### Finding the share of Se replaced by S that gives CdSe (zinc blende) a set maximum zone-centre vibration frequency

At which share of Se replaced by S would the maximum zone-centre vibration frequency of CdSe (zinc blende) come to 273.51 cm⁻¹, within 5.00 cm⁻¹? We answered this with PBEsol+D3(BJ) runs in GPAW. The search was limited to the settings for which runs were possible, namely 0, 25, 50, 75 and 100 %.

We started at 50 %, which gave 286.20 cm⁻¹. The result exceeded the target. To find the direction, a second run followed at 0 %, which gave 196.00 cm⁻¹. With the target between the values at 0 % and 50 %, the next choice was 25 %. This gave 272.37 cm⁻¹. That result lay close enough to the target of 273.51 cm⁻¹, so no further runs were made.